Task: find the biaxial strain in the (001) plane at which the minimum direct gap of Si2CO6 (C2) reaches 7.254 eV within 0.007 eV, using r2SCAN+D3(BJ) calculations in VASP 6.6.1. Runs can be made at 0, +0.5, +1 and +1.5 % only.

First, at 0 %, the result is 7.344 eV. Since the first run, at an end setting, already gave a value that is too high, only one side is left. Next: +1 %, giving 7.258 eV. This lies within the tolerance. Done after two runs.